Finding a crystal with a chosen minimum optical phonon frequency among crystals of space group Pmm2

A minimum optical phonon frequency of 74.9 cm⁻¹, to within 3.0 cm⁻¹, is sought among 10 crystals of space group Pmm2. Each candidate in turn is calculated with r2SCAN in the unnamed plane-wave code.

Previous calculations give the volume per atom for each of the candidates. These values are set out in the table that follows.

| candidate | volume per atom (Å³) |
|---|---|
| TaNbCN | 11.140 |
| GaIn3As4 | 26.962 |
| AlGaSbN | 18.515 |
| AlGaSbP | 24.498 |
| AlGaSbAs | 25.902 |
| YZrHf2 | 24.648 |
| BaTi2PbO6 | 12.977 |
| PtIrW2 | 15.033 |
| GaIn3Sb4 | 33.548 |
| In6Sb5P | 33.508 |

In earlier results for crystals of space group Pmm2, a lower minimum optical phonon frequency was mostly found where the volume per atom was larger. This relation, limited to crystals of space group Pmm2, is used to select candidates.

1. The first candidate is TaNbCN, with a minimum optical phonon frequency of 162.4 cm⁻¹.
2. Too high, so the search moves to a larger volume per atom. GaIn3As4, at 26.962 Å³, yields 51.2 cm⁻¹.
3. On a straight line through the two latest results, the target corresponds to a volume per atom of about 23.590 Å³. Among the remaining candidates AlGaSbP is nearest, with 24.498 Å³. Its value is 83.4 cm⁻¹.
4. Joining the last two results by a straight line gives a volume per atom of about 25.148 Å³ for the target. YZrHf2, with 24.648 Å³, is the closest of those remaining and gives 73.7 cm⁻¹.

The search therefore ends here, after four runs, with this crystal as the answer.